# A search among crystals that contain zinc for a crystal with a given mean nearest-neighbour distance

We look for a crystal among 10 crystals that contain zinc whose mean nearest-neighbour distance is 2.1818 Å, to within 0.0300 Å. Each candidate is calculated separately with r2SCAN, using VASP 6.6.1. The table below lists the mean atomic mass of each candidate, which is already known.

| candidate | mean atomic mass (u) |
|---|---|
| ZnAl4CdSe8 (C2) | 66 |
| Ba2ZnOsO6 (Fm-3m) | 63 |
| MgZnPI (Pmm2) | 62 |
| Zn4AlInO7 (P6_3/mmc) | 40 |
| ZnCd (Fd-3m) | 89 |
| Cs3ZnBr5 (I4/mcm) | 96 |
| Zn2CdTeSe2 (P3m1) | 88 |
| ZrZnCu2Se4 (Ama2) | 75 |
| ZnCd3O4 (Pm-3m) | 58 |
| Zn2SnPbAs4 (Ama2) | 95 |

For crystals that contain zinc, earlier results indicate that the mean nearest-neighbour distance is mostly larger when the mean atomic mass is higher. The next candidate is chosen with this in mind. For ZrZnCu2Se4, the first candidate, the mean nearest-neighbour distance is 2.4253 Å. That is too high, so a crystal with a lower mean atomic mass is next: Ba2ZnOsO6, with a mean atomic mass of 63 u. It gives 2.1432 Å. A straight line through the two latest points gives a mean atomic mass of about 65 u. The nearest candidate left is ZnAl4CdSe8 (66 u), which gives 2.4187 Å. Here the search is closed with a negative result. The wanted crystal, aimed at 2.1818 Å, should have a mean atomic mass from 63 u to 66 u, judging by the guiding rule and the data at hand. No untried candidate has a mean atomic mass there. Of all three runs, the one closest to the goal gave 2.1432 Å for Ba2ZnOsO6.